The aim is to find the biaxial strain in the (001) plane at which the band gap of Si2GeSnO8 (Cmmm) reaches 2.400 eV, within 0.020 eV. Calculations with PBE in GPAW answer this. The set of possible settings was limited to -1.6, -0.8, 0, +0.8 and +1.6 %.

Run one is at +0.8 %, with a result of 2.070 eV. The value is too low. A single run cannot show the trend, so we also run at 0 %. That gives 2.171 eV.

By a linear estimate, the target lies at roughly −1.81 %. The run is made at −1.6 %, the nearest available setting. It returns 2.401 eV. This is close enough to the target value of 2.400 eV. The search therefore ends.